Goal: find the pressure at which the shear modulus of AlIr (CsCl type) equals 96.24 GPa to within 0.90 GPa. Method: PBE calculations in Quantum ESPRESSO. The available settings are 0, 2.5, 5 and 10 GPa. Values between them cannot be run.

Run 1 is at 0 GPa and gives 89.33 GPa. The result of the first run, made at the edge of the range of settings, was below the target. This leaves settings on one side only. Of these, 2.5 GPa is run next, with the result 93.89 GPa.

Continuing in the same direction, we run at 10 GPa. The result is 107.24 GPa. The target is between what 2.5 GPa and 10 GPa give. The next setting, 5 GPa, lies between them and gives 98.37 GPa. The search ends without a match. The target of 96.24 GPa lies between the results for the neighbouring settings 2.5 GPa and 5 GPa, but neither result is within the tolerance. The closer of the two is 5 GPa, with 98.37 GPa. A straight line between the two results reaches the target at about 3.8 GPa.